At which biaxial strain in the (11-20) plane does the volume per atom of Al2GaAs3 (P3m1) come to 23.5 Å³, within 0.1 Å³? Calculations with r2SCAN, carried out in VASP, are used to answer this. The settings for which runs can be made are limited to -2, -1, 0, +1 and +2 %. Values between or beyond these cannot be calculated.

The search begins at 0 %, where the result is 22.8 Å³.

With the value too low, the choice of the next setting follows from physics: stretching a crystal usually gives it more volume. The run at +2 % gives 23.5 Å³.

The target is thus met within the tolerance, and the search concludes after two runs.